For WMoTe2S2 (P-6m2), the biaxial strain in the (10-10) plane is sought at which a volume per atom of 21.64 Å³ is obtained, with a tolerance of 0.03 Å³. All runs were carried out with rev-vdW-DF2 in VASP. Only the settings -1, -0.5, 0, +0.5 and +1 % could be sampled in the runs.

The initial run is performed at 0 % and gives 21.31 Å³. Because stretching a crystal usually gives it more volume, and the current value is too low, the search was moved to +0.5 %. There, 21.46 Å³ was obtained. Assuming a linear dependence between the last two points, the target would be reached at about +1.10 %. At +1 %, the nearest setting available, 21.64 Å³ is obtained. The result therefore agrees with the target of 21.64 Å³ within the tolerance, so no further runs were made. In total, three runs were required.